At which strain along [001] under uniaxial stress does the uniaxial stress of Si4GeSnN8 (Pm) reach −3.032 GPa, within 0.600 GPa? PBEsol calculations in VASP 6.6.1 are used to find out. Calculations are available only at -3, -1.5, +1.5 and +3 %.

We start at +1.5 % and obtain 3.087 GPa.

The search moves to −1.5 %, because the value is too high and more stretching needs more tensile stress. The result there is −2.946 GPa.

The tolerance is met, and the search concludes.